The task is to determine the pressure that brings the mean nearest-neighbour distance of Au (fcc) to 2.8569 Å ± 0.0010 Å, by calculations with PBEsol in VASP. The accessible settings are limited to 0, 2, 4 and 6 GPa.

The first run, at 0 GPa, gives 2.8863 Å.

It is established that pressure usually brings the atoms closer together. With the value so far too high, the search continues at 2 GPa. The result is 2.8758 Å.

By a linear estimate from the two most recent runs, the target lies at about 5.6 GPa. At 6 GPa, the nearest available setting, the result is 2.8565 Å.

This is within the tolerance, and the search ends.

Below, the same runs appear in tabular form, earliest first.

| pressure (GPa) | mean nearest-neighbour distance (Å) |
|---|---|
| 0 | 2.8863 |
| 2 | 2.8758 |
| 6 | 2.8565 |